Effect of pressure on the lattice parameter c of Re3B (Cmcm)

At what pressure does the lattice parameter c of Re3B (Cmcm) come to 7.298 Å, within 0.005 Å? Calculations with PBE in GPAW 26.7.0 answer this. Values exist only at 0, 4, 8 and 12 GPa, with no intermediate settings.

At 0 GPa the result is 7.336 Å. The result is too high, and because pressure usually shortens the lattice parameters, the correction points toward 8 GPa. The run there gives 7.281 Å. A straight line through the last two runs reaches the target at about 5.5 GPa, and the nearest available setting, 4 GPa, gives 7.308 Å. The target of 7.298 Å lies between the results for the adjacent settings 4 GPa and 8 GPa, neither of which is within the tolerance. The search therefore ends without a match. The nearest result, 7.308 Å, belongs to 4 GPa, and linear interpolation places the target at about 5.5 GPa.